Target minimum direct gap in crystals of space group Cm that contain nitrogen

Which of 14 crystals of space group Cm that contain nitrogen has a minimum direct gap of 4.2 eV, within 0.2 eV? The minimum direct gap is calculated with GLLB-SC in GPAW, one candidate at a time. The crystal structures were relaxed beforehand with PBEsol.

The table lists the mean atomic mass of each candidate, which is already known:

| candidate | mean atomic mass (u) |
|---|---|
| Ga3AlN4 | 37 |
| Zr2SiGe3N8 | 39 |
| AlGaB2N4 | 22 |
| Ga5InN6 | 46 |
| Zr2HfSi2GeN8 | 43 |
| YSc2GaN4 | 38 |
| BaSr3Si4N8 | 39 |
| ScGaIn2N4 | 50 |
| YSc2AlN4 | 33 |
| Sc2Al3Ga2N7 | 29 |
| HfSi2GePb2N8 | 60 |
| SiGeN2O | 29 |
| AlGaIn2N4 | 48 |
| Ga2InN3 | 49 |

Earlier results for crystals of space group Cm that contain nitrogen show that a higher mean atomic mass mostly goes with a smaller minimum direct gap. This guides the choice among these candidates.

First comes AlGaIn2N4. The calculated minimum direct gap is 1.4 eV. Since the result is too low, the next choice is YSc2AlN4, with a lower mean atomic mass of 33 u. The calculation gives 2.6 eV. The value falls short. A lower mean atomic mass should help, so AlGaB2N4 (22 u) is next. It gives 5.8 eV. Too high. Next comes Sc2Al3Ga2N7, whose mean atomic mass is higher at 29 u. Its result is 4.2 eV. Its result lies within the tolerance of the target value, 4.2 eV. This crystal is the one sought.